In this exercise we ask at which share of Li replaced by Mg the bulk modulus of Li (bcc) reaches 16 GPa, within 1 GPa. We answer it with PBEsol calculations in GPAW. The available settings are limited to 0, 25, 50 and 75 %.

We start at 0 %. The result is 14 GPa.

We began at one end of the range and got a value below the target. The search can only continue in one direction now. Trying 25 % gives 19 GPa. No setting meets the target. The neighbouring settings 0 % and 25 % give results on either side of 16 GPa, yet both miss the tolerance. Of the two, 0 % comes closest with 14 GPa. Drawing a straight line between them, we would expect the target at about 10 %.